Finding the strain along [111] under uniaxial stress that gives Li2Te (antifluorite) a target isotopically pure lattice thermal conductivity at 300 K

I wanted to find the strain along [111] under uniaxial stress at which the isotopically pure lattice thermal conductivity at 300 K of Li2Te (antifluorite) reaches 8.5 W/(m K), within 0.1 W/(m K), using PBEsol calculations in Quantum ESPRESSO 7.5. Calculations can be carried out at -1.2, 0, +1.2 and +2.4 % and at no other setting.

I started at 0 % and obtained 9.2 W/(m K). With the value too high and only one run done, I chose -1.2 % as a probe. It gave 9.4 W/(m K).

I reversed the direction after that step and ran +1.2 %. The result was 8.5 W/(m K). The result lies within the tolerance of the target, so no further runs are needed.